Which of 13 crystals that contain scandium has a minimum direct gap of 5.12 eV, within 0.20 eV? The minimum direct gap is calculated for one candidate at a time with PBE in VASP.

Values of the mean nearest-neighbour distance, known from earlier calculations, are listed for all candidates below.

| candidate | structure | mean nearest-neighbour distance (Å) |
|---|---|---|
| ScIn5N6 | Cm | 2.16 |
| Sc2AlIn3N6 | P2/m | 2.22 |
| Y6ScInN8 | R-3m | 2.41 |
| Li3ScCl4F2 | I4/mmm | 2.18 |
| Y3Sc3InN7 | R3m | 2.34 |
| ScAl3O6 | R3 | 1.90 |
| YSc2InN4 | P2/m | 2.30 |
| LaScF6 | P-3m1 | 2.23 |
| Li3ScMo2As2O14 | P-1 | 1.80 |
| SrSc2HfO6 | R32 | 2.05 |
| Ca2ScTaO6 | Pmm2 | 2.03 |
| Sc2InN3 | Immm | 2.25 |
| Y4Sc2GaInN8 | Pm | 2.31 |

In earlier results for crystals that contain scandium, the mean nearest-neighbour distance and the minimum direct gap mostly move in opposite directions, so that a larger mean nearest-neighbour distance tends to accompany a smaller minimum direct gap. This informs the choice of candidate.

Calculation begins with YSc2InN4, which gives 0.81 eV.

The last value being too low, ScAl3O6 follows, with a smaller mean nearest-neighbour distance of 1.90 Å. It returns 5.16 eV.

With this result inside the tolerance, the crystal is identified and the search stops.